## Adjusting thickness of a hydrogen-capped film with (10-10) faces to set the band gap of SiGe (wurtzite)

For SiGe (wurtzite), the thickness of a hydrogen-capped film with (10-10) faces giving a band gap of 0.74 eV, within 0.02 eV, was sought. The runs used PBEsol in VASP. Runs were available for 6.8, 10.2, 13.6 and 16.9 Å, and only for these.

A first run was made at 6.8 Å. It gave 0.98 eV. Next came 10.2 Å, which gave 0.75 eV. It was chosen because the first run, made at an extreme setting, had given a value that was too high, leaving settings on one side only. This lay close enough to 0.74 eV, and the search was ended after two runs.